### Rb2Se (antifluorite): finding the pressure that gives a wanted volume per atom

We looked for the pressure at which the volume per atom of Rb2Se (antifluorite) comes to 38.79 Å³, allowing a tolerance of 0.40 Å³. Each run used PBEsol in VASP. Calculations are available only at the following settings: 0, 1, 2 and 4 GPa.

Starting from 0 GPa, the first result is 41.96 Å³. The value so far is too high. Since pressure lowers the volume per atom, the next setting to try is 2 GPa, which gives 37.87 Å³. The target lies between the results at 0 GPa and 2 GPa, so the next run is at 1 GPa, between the two. It gives 39.64 Å³. No setting reaches the target within the tolerance. The target of 38.79 Å³ lies between the results for 1 GPa and 2 GPa, which are neighbours, but neither is close enough. The nearer one is 1 GPa, with 39.64 Å³. A straight line between the two results would hit the target at about 1.5 GPa.